Finding among crystals that contain lithium a crystal with a target Young's modulus

The exercise asked which of 10 crystals that contain lithium had a Young's modulus of 15.2 GPa, within 3.0 GPa. The Young's modulus was calculated with MACE-MPA-0 in MACE 0.3.16, one candidate at a time. The table below lists the mean nearest-neighbour distance of each candidate, taken from earlier calculations.

| candidate | structure | mean nearest-neighbour distance (Å) |
|---|---|---|
| LiGa2Cd | P2/m | 2.827 |
| Li2TaSbO6 | R3 | 1.988 |
| Li2Al2SeS3 | C2 | 2.336 |
| Ba2LiReO6 | Fm-3m | 2.141 |
| Li5TaS5 | C2/m | 2.450 |
| SrLiIn3P4 | P-43m | 2.586 |
| Li8RhO6 | P6_3cm | 1.941 |
| Li4FeCuO4 | P2/m | 2.003 |
| Li3ScMo2As2O14 | P-1 | 1.819 |
| Li4VSbO6 | C2 | 2.058 |

Earlier data on crystals that contain lithium showed a larger mean nearest-neighbour distance mostly paired with a lower Young's modulus. The next candidate was chosen with this in mind.

The first candidate was Li4FeCuO4, whose Young's modulus came out as 107.4 GPa. Since the last result was too high, a candidate with a larger mean nearest-neighbour distance was taken. For Li5TaS5 (2.450 Å), 61.2 GPa was obtained. Being too high, the result led to the choice of LiGa2Cd, a crystal with a larger mean nearest-neighbour distance of 2.827 Å, which yielded 15.8 GPa. The value was close enough to 15.2 GPa, and the search stopped with this crystal.